Which of 12 crystals of space group R3m has a maximum zone-centre phonon frequency without LO shift of 423.9 cm⁻¹, to within 20.0 cm⁻¹? Candidates are calculated one after another with PBEsol in the unnamed code.

For each candidate, the volume per atom is available from earlier work and appears in the table below.

```
candidate,volume per atom (Å³)
GeSn4Te2S3,25.55
Ga7Sb3As4,25.17
Al4GaP5,20.40
MoSiC2,11.47
Al4SbP3,22.40
Zn4CdS5,20.23
Al2InB2N5,9.51
Sc3GaInN5,11.07
Si2Sn3,28.43
ZrNbSn2O6,13.99
ScAlSb2O6,12.82
GaCdSbSe,28.32
```

In earlier results for crystals of space group R3m, those with a larger volume per atom have, for the most part, a lower maximum zone-centre phonon frequency without LO shift. The selection of candidates takes this into account.

The search begins with Al4GaP5, for which the calculated maximum zone-centre phonon frequency without LO shift is 470.2 cm⁻¹. That is too high, so the next candidate has a larger volume per atom: Al4SbP3, at 22.40 Å³. It gives 437.5 cm⁻¹. The result is within the tolerance, and the search ends with this crystal.